Finding a target ionisation energy among films with (010) faces

Out of 8 films with (010) faces, we look for a crystal whose ionisation energy comes to 7.725 eV, allowing 0.100 eV. Its ionisation energy is computed candidate by candidate with LDA in CP2K 2026.2. The mean nearest-neighbour distance of every candidate is already known from earlier calculations, as the following table shows.

```
candidate        crystal structure    film  mean nearest-neighbour distance (Å)
TiSnO4(010)                   Cmmm   6.7 Å                               1.9213
AlIn2SbP2(010)                Imm2   4.3 Å                               2.4467
GaIn2P3(010)                  Imm2   6.1 Å                               2.4266
Ga3As2P(010)                  Imm2   5.9 Å                               2.3771
ZnCdSe2(010)                Pmc2_1  14.4 Å                               2.4653
Zn3Hg2SeS4(010)               Imm2   5.9 Å                               2.3369
SnSiO4(010)                   Cmmm  12.9 Å                               1.8310
Ga3AsN2(010)                Cmc2_1   8.9 Å                               1.9741
```

The choice of candidates is guided by what earlier results show for films with (010) faces, namely that those with a larger mean nearest-neighbour distance mostly have a lower ionisation energy.

The first candidate is GaIn2P3(010), and its ionisation energy comes out as 5.194 eV. That result is too low, so a crystal with a smaller mean nearest-neighbour distance comes next: SnSiO4(010), whose mean nearest-neighbour distance is 1.8310 Å. It gives 7.759 eV. This crystal is therefore the one the search was looking for.